The goal is the pressure at which ZnPbSeS (P4/mmm) has a lattice parameter c of 5.619 Å, to within 0.008 Å. Each run uses PBEsol in Quantum ESPRESSO. Calculations can be done for 0, 2, 4 and 6 GPa and for no other setting.

A first calculation at 0 GPa gives 5.738 Å. The result is too high, and pressure usually shortens the lattice parameters. So 2 GPa is the next setting. It yields 5.674 Å. The linear estimate from the last two runs is about 3.7 GPa. We take 4 GPa, the nearest available, and obtain 5.619 Å. The target is 5.619 Å, and this result lies within the tolerance. We stop here.